Finding the strain along [001] under uniaxial stress that gives InAs (zinc blende) a chosen uniaxial stress

The task is to find the strain along [001] under uniaxial stress at which InAs (zinc blende) has a uniaxial stress of 1.2 GPa, within 0.1 GPa. The calculations use SOGGA in VASP. Runs are possible only at -2.4, -1.2, +1.2 and +2.4 %.

The search begins at -1.2 %, which gives -0.5 GPa. So far the value is too low. It is known that more stretching needs more tensile stress. This points to +1.2 % as the next setting. The result is 0.6 GPa. The linear estimate from the last two runs is about +2.5 %. The next run uses the nearest available setting, +2.4 %, and gives 1.2 GPa. This is within the tolerance of the target. The search ends with three runs in total.